Our aim is a density of 2.874 g/cm³ for Al4C3 (R-3m), within 0.008 g/cm³, by choosing the biaxial strain in the (0001) plane. We find the right setting through PET-OMat-S calculations done with UPET. The settings open to us are limited to -1.6, -0.8, 0, +0.8 and +1.6 %, so only these can be considered.

We begin at 0 %, which gives 2.930 g/cm³. The result is too high. Physics helps with the next choice here: stretching a crystal usually lowers its density. Following this, we move to +1.6 %, which gives 2.852 g/cm³. By a linear estimate through the last two runs, the target lies near +1.15 %. The run at +0.8 %, the nearest available setting, gives 2.890 g/cm³. No available setting meets the target of 2.874 g/cm³. It lies between the results for the neighbouring settings +0.8 % and +1.6 %, yet both miss it by more than the tolerance. The best we can offer is +0.8 %, which gives 2.890 g/cm³, and a linear interpolation puts the target at roughly +1.14 %.

All runs described above are summarised in the next table, in the order in which they were made.

| strain (%) | density (g/cm³) |
|---|---|
| 0 | 2.930 |
| 1.6 | 2.852 |
| 0.8 | 2.890 |